# Tuning the strain normal to the plane of InP (zinc blende) by biaxial strain in the (001) plane

This search concerned the biaxial strain in the (001) plane needed for InP (zinc blende) to reach a strain normal to the plane of -1.763 %, within 0.200 %. The strain normal to the plane was calculated with vdW-DF-C09, using SIESTA. Runs were possible at -1.5, -0.75, +0.75 and +1.5 % and at no intermediate or further settings.

The search began at +0.75 %, which gave -0.836 %.

Because a crystal that is stretched in a plane usually gets thinner across it, and the value obtained so far was too high, the appropriate next setting was +1.5 %. It gave -1.681 %. This met the target within the tolerance, which concluded the search.